Task: set the share of As replaced by P so that the maximum zone-centre vibration frequency of GaAlAs2 (Cm) is 358.4 cm⁻¹, within 4.0 cm⁻¹. Method: PBEsol. Program: the unnamed code. The choice of setting is limited to 0, 33.3, 50, 83.3 and 100 %.

First run at 50 %. Result: 428.5 cm⁻¹. The result lies above the target. A second run at 100 % is needed to find the direction. It gives 439.5 cm⁻¹.

The step made things worse. At 33.3 %, on the other side, the run gives 423.6 cm⁻¹. The last step went the right way, but not far enough. The next run is at 0 %. It gives 356.1 cm⁻¹. The target 358.4 cm⁻¹ is met within the tolerance. The search ends here.

All runs described above are given below, in order.

```
share replaced (%)  max. vibration at Γ (cm⁻¹)
50                                       428.5
100                                      439.5
33.3                                     423.6
0                                        356.1
```